This entry tracks a search for the biaxial strain in the (001) plane that brings the band gap of MgPb2TeO6 (Fm-3m) to 3.232 eV, within 0.007 eV, using r2SCAN calculations in the unnamed plane-wave code. Bear in mind that we can only look at -0.75, 0, +0.75 and +1.5 %, since those are the settings for which runs can be done here.

At 0 %, the starting point, the result is 3.357 eV. The result lies above the target. To learn which way to move, a second run was made at −0.75 %, and it gives 3.370 eV.

That step took the value the wrong way. A run on the other side, at +0.75 %, yields 3.288 eV. A straight-line estimate through the last two runs lands at about +1.77 %. Since +1.5 % is the nearest available setting, that was run next, giving 3.231 eV. That is close enough to the target of 3.232 eV, and the search ends.